# CoNi4Cu2Pt (P3m1): finding the pressure that gives a chosen lattice parameter c

We seek the pressure at which the lattice parameter c of CoNi4Cu2Pt (P3m1) comes to 32.544 Å, within 0.020 Å. Each run is a calculation with CHGNet 0.3.0 in the chgnet package. Calculations can be run only at the settings 0, 2.5, 5 and 7.5 GPa.

A first calculation at 0 GPa gives 32.706 Å. The current value is too high. Since pressure usually shortens the lattice parameters, the setting should move accordingly. The next run uses 2.5 GPa. Its value is 32.555 Å. This meets the target of 32.544 Å within the tolerance. The search stops after two runs.